Goal: find the pressure at which NaCuB2Te4 (I422) has a volume per atom of 18.6 Å³, give or take 0.1 Å³. Method: PBEsol in VASP. The runs are limited to the following settings: 0, 2, 4 and 8 GPa.

At 0 GPa the result is 21.4 Å³. Pressure lowers the volume per atom. Given that the value is too high, 2 GPa is the sensible next setting, and it gives 20.5 Å³. Drawing a straight line through the last two results puts the target near 6.2 GPa. I ran the nearest setting, 8 GPa, and got 18.7 Å³. This one is inside the tolerance, and the search ends with three runs.